### Locating the biaxial strain in the (001) plane at which BaSr2Sn3O9 (P4/mmm) reaches a target minimum direct gap

This section determines the biaxial strain in the (001) plane that gives BaSr2Sn3O9 (P4/mmm) a minimum direct gap of 2.024 eV, within 0.030 eV, from PBEsol calculations in VASP. The available settings are limited to -1.6, -0.8, 0, +0.8 and +1.6 %.

We start at 0 % and obtain 1.867 eV. The result lies below the target, so we probe +1.6 % to see which way the value moves. This run gives 1.576 eV.

The last two runs define a straight line that meets the target at about -0.86 %. We therefore calculate at -0.8 %, the nearest option, which gives 2.015 eV. The search therefore ends after three runs, since the result falls within the tolerance.